Calculations with PBE in CP2K 2026.2 were made, one candidate at a time, to find which of 9 crystals of space group P2 reached a band gap of 2.002 eV, within 0.100 eV. The table below lists the mean nearest-neighbour distance of the candidates, as obtained in earlier calculations.

| candidate | mean nearest-neighbour distance (Å) |
|---|---|
| HfTi3Si6Ge2 | 2.5989 |
| TaAl2SbO8 | 1.9198 |
| ZnCdW2O8 | 1.8892 |
| TiSiO4 | 1.6851 |
| ZrSiPbO6 | 1.7920 |
| LaYTaNbO8 | 1.9941 |
| TaNbAl2O8 | 1.9111 |
| ZrSiGePbO8 | 1.9049 |
| Ti2Al5Ag | 2.7780 |

For crystals of space group P2, a larger mean nearest-neighbour distance had mostly coincided with a smaller band gap in earlier results, so candidates were selected with this in mind.

For the first candidate, ZrSiGePbO8, the calculation gave a band gap of 1.128 eV. As the result lay below the target, TiSiO4 was taken next for its smaller mean nearest-neighbour distance of 1.6851 Å, and it gave 3.833 eV. A straight line through the last two results placed the target at a mean nearest-neighbour distance of about 1.8339 Å. Of the remaining candidates, ZrSiPbO6 came nearest, with 1.7920 Å, and gave 2.036 eV. The calculation for ZrSiPbO6 gave 2.036 eV, which met the target of 2.002 eV after three runs.